Goal: find the biaxial strain in the (001) plane that brings the in-plane stress of ZrI4 (P-43m) to -0.10 GPa, give or take 0.02 GPa. Method: CHGNet 0.3.0+D3(BJ), code: the chgnet package. Calculations can be done at -2, -1, +1 and +2 %, and at no other setting.

At -2 % the result is -0.24 GPa.

The current result is too low. It helps to recall that more stretching needs more tensile stress. Following that, we moved to -1 %, with a result of -0.11 GPa.

The result lies within the tolerance, and we stop the search at this point.